I looked for a crystal among 14 crystals of three elements whose formation energy is −0.87 eV/atom to within 0.10 eV/atom, computing one at a time with PBE in Quantum ESPRESSO 7.5. Each candidate's mean nearest-neighbour distance, from earlier calculations:

| candidate | structure | mean nearest-neighbour distance (Å) |
|---|---|---|
| Na2PtSi2 | P-3m1 | 2.55 |
| AlIn5Sb6 | Immm | 3.08 |
| CsNa3F4 | Pm-3m | 2.66 |
| CoNi2Pd | P4/mmm | 2.50 |
| TiTaRu2 | P4/mmm | 2.69 |
| Hf3TiSe8 | P-4m2 | 2.65 |
| InSb2P3 | P-6m2 | 2.69 |
| SrMoO4 | I4_1/a | 1.92 |
| HfMoN2 | Imm2 | 2.21 |
| CdZnS2 | P6_3mc | 2.41 |
| ZnHF | half-Heusler | 2.15 |
| Sc4AlN5 | C2/m | 2.19 |
| ZrTaAl4 | Imma | 2.78 |
| InAgS2 | I-42d | 2.52 |

Going by past results for crystals of three elements, those with a larger mean nearest-neighbour distance mostly show a higher formation energy, and the candidate is chosen accordingly.

AlIn5Sb6 goes first and gives a formation energy of 0.08 eV/atom. Above the target. A smaller mean nearest-neighbour distance is tried with ZrTaAl4 (2.78 Å), which gives −0.37 eV/atom. A straight line through the last two results puts the target at a mean nearest-neighbour distance of about 2.45 Å. Closest among those left is CdZnS2 (2.41 Å), which gives −0.70 eV/atom. Linear estimate: the target sits at a mean nearest-neighbour distance near 2.22 Å. Of the remaining candidates, HfMoN2 (2.21 Å) is closest, giving −0.92 eV/atom. That is the one, so no further candidates need to be checked.